**The strain along [110] under uniaxial stress needed for a set Fermi velocity of VPt3 (I4/mmm)**

For VPt3 (I4/mmm), find the strain along [110] under uniaxial stress that gives a Fermi velocity of 3.47 ×10⁵ m/s, within 0.01 ×10⁵ m/s. Method optB88-vdW, program SIESTA. The input structures are PBEsol relaxed structures. Runs are possible only at -3, -2, -1 and 0 %.

Run 1, at 0 %, gives 3.20 ×10⁵ m/s.
With the first run at an end of the range and its value too low, only one direction is left. Running -1 % gives 3.28 ×10⁵ m/s.
A straight line through the last two runs reaches the target near -3.4 %. The nearest available setting is -3 %, which gives 3.47 ×10⁵ m/s.
The target of 3.47 ×10⁵ m/s is met within tolerance, so the search stops here.